Which biaxial strain in the (11-20) plane gives MgZnO2 (P3m1) the wanted minimum optical phonon frequency

Goal: a minimum optical phonon frequency of 124.12 cm⁻¹ for MgZnO2 (P3m1), within 0.50 cm⁻¹, by choice of biaxial strain in the (11-20) plane. The runs are done with LDA in SIESTA 5.4.2. Only the settings 0, +1, +2 and +3 % are available for runs.

We start at 0 % and obtain 127.43 cm⁻¹.

The first result, taken at an end of the range, was too high. This leaves only one direction open. Running with +1 % gives 124.31 cm⁻¹. The deviation from the target of 124.12 cm⁻¹ is within the tolerance, so no further runs are needed.